### Selecting from crystals that contain indium by maximum zone-centre phonon frequency without LO shift

Which of 13 crystals that contain indium has a maximum zone-centre phonon frequency without LO shift of 690.47 cm⁻¹, within 20.00 cm⁻¹? To answer this, we calculate the maximum zone-centre phonon frequency without LO shift with MACE-MPA-0 in MACE 0.3.16, one candidate at a time. The table below gives the known mean atomic mass of each candidate.

| candidate | structure | mean atomic mass (u) |
|---|---|---|
| GaInCu2O4 | P-3m1 | 47 |
| In2CO | P4/mmm | 64 |
| Li2InCu | F-43m | 48 |
| Sc2AlInO6 | Cm | 33 |
| AlInSe3 | R32 | 76 |
| In5AsP4 | R3m | 77 |
| InSn3 | I-42d | 118 |
| InNi6As | P4/mmm | 68 |
| InNiSn | I4/mmm | 97 |
| Ga3InBiAs3 | Amm2 | 95 |
| V4InAuSe8 | F-43m | 82 |
| Cs2ScInH6 | Fm-3m | 43 |
| GdIn | CsCl type | 136 |

In earlier results for crystals that contain indium, the mean atomic mass and the maximum zone-centre phonon frequency without LO shift have mostly moved in opposite directions, so that a higher mean atomic mass usually means a lower maximum zone-centre phonon frequency without LO shift. We follow this pattern when choosing the next candidate.

For the first candidate, GdIn, the maximum zone-centre phonon frequency without LO shift is 104.35 cm⁻¹.

As the value falls short of the target, a crystal with a lower mean atomic mass is chosen next. This is AlInSe3, at 76 u, and the result is 252.20 cm⁻¹.

Below the target: a lower mean atomic mass is needed, and Sc2AlInO6, at 33 u, gives 678.95 cm⁻¹.

This crystal therefore meets the target, and the search stops after three runs.